Which of 9 crystals that contain tantalum has a volume per atom of 25.541 Å³, within 0.200 Å³? We calculate the volume per atom of one candidate at a time with PBE+D3(BJ) in VASP. Below, each candidate appears with its known mean atomic mass.

| candidate | mean atomic mass (u) |
|---|---|
| TaMo3TeS7 (Cm) | 68.4 |
| Ti2TaSe2S4 (P-3m1) | 62.5 |
| TaSbF8 (Cmmm) | 45.5 |
| Ta2O5 (P2_1/m) | 63.1 |
| TaNb3TeS7 (Cm) | 67.6 |
| TaMo3Te2S6 (P-6m2) | 76.4 |
| TaSnS4 (P-3m1) | 71.3 |
| TaSbC2 (P3m1) | 81.7 |
| TaNb3Te8 (P2/m) | 123.4 |

Among crystals that contain tantalum, a higher mean atomic mass mostly goes with a larger volume per atom, according to earlier results. The search uses this to pick its next candidate.

We begin with TaMo3Te2S6, which gives 19.147 Å³. The result falls short. The next candidate, TaNb3Te8, has a higher mean atomic mass of 123.4 u and yields 25.645 Å³. This crystal fits the target, and the search finishes after two runs.